# The strain along [1-100] under uniaxial stress at which AlGaAsN (P3m1) reaches the wanted mean nearest-neighbour distance

To find the strain along [1-100] under uniaxial stress at which AlGaAsN (P3m1) has a mean nearest-neighbour distance of 2.073 Å (within 0.001 Å), I did a series of rev-vdW-DF2 runs with CP2K. The calculations can only be run at 0, +1.5, +3 and +4.5 %.

To begin with I did a run at 0 % and got 2.075 Å.

The first run used a setting at one end of the range, and its result was too high. That leaves only the settings on one side, so I tried +3 % next, which gave 2.069 Å.

Drawing a straight line through the last two results gives about +1.0 % for the target. The closest setting I could use was +1.5 %, and there the result was 2.073 Å.

That falls within the tolerance, so no further runs were needed.